# Finding a target electron affinity among films with (110) faces that contain oxygen

The search covers 9 films with (110) faces that contain oxygen. Target: an electron affinity of 5.5 eV, within 0.1 eV. Each run is one PBEsol calculation in CP2K for one candidate.

Earlier calculations give the band gap of each candidate:

```
candidate       crystal structure    film  band gap (eV)
LaVO4(110)               I4_1/amd   5.3 Å          3.310
CdO(110)              zinc blende   7.2 Å          0.615
Sr2InPO6(110)               Fm-3m   5.4 Å          1.883
TiSiO4(110)                  Imm2   4.9 Å          0.614
Ba2CaMoO6(110)              Fm-3m  11.8 Å          2.087
NbNO(110)                  I4_1md   7.0 Å          1.806
Ba2LiReO6(110)              Fm-3m  11.4 Å          1.793
Ta2O5(110)                   Cmmm  11.1 Å          2.343
NbCoO4(110)                  C2/m   3.6 Å          0.414
```

Among films with (110) faces that contain oxygen, earlier results link band gap and electron affinity: those with a larger band gap mostly have a smaller electron affinity. This helps us pick. The search begins with Ta2O5(110), which gives 4.2 eV. Too low. We move to a smaller band gap and pick CdO(110), whose band gap is 0.615 eV. This gives 5.2 eV. Since the result is too low, we choose a crystal with a smaller band gap. This is NbCoO4(110), at 0.414 eV. Its result is 5.5 eV. This is the crystal we wanted. It took three runs.